To find out which share of Ag replaced by Li gives AlAgTe2 (P3m1) a lattice parameter c of 7.523 Å, within 0.007 Å, we carry out a series of HSE06 calculations in the unnamed code. Calculations are available only at the following settings: 0, 33.3, 66.7 and 100 %.

At 0 %, the first run gives 7.541 Å. Starting at the limit of the range, the first run gave too high a value. The remaining settings all lie on one side of it. Of these, 66.7 % comes next. Its run gives 7.475 Å. Drawing a straight line through the two most recent results, the target lies at roughly 18 %. At the nearest setting, 33.3 %, the result is 7.519 Å. This is within the tolerance, so the search ends here after three runs.